For TiO2 (I4_1/amd), which biaxial strain in the (001) plane brings the minimum direct gap to 2.45 eV, within 0.02 eV? We calculate it with LDA (VWN), using FLEUR MaX-R8.1. The atoms sit where a prior PBEsol relaxation put them. The settings we can actually compute are -3, -1.5, 0, +1.5 and +3 %, and no others.

The first run, at +1.5 %, gives 2.29 eV. Too low, and with a single point the direction is unclear. A second run at -1.5 % gives 2.49 eV.

The target lies between the results at -1.5 % and +1.5 %, so we try 0 % in between. It gives 2.38 eV. The target 2.45 eV falls between the results for -1.5 % and 0 %, which sit next to each other in the list of settings. Both miss the tolerance. The best we can do is -1.5 %, with 2.49 eV. Interpolating linearly, the target would be hit at about -1.0 %.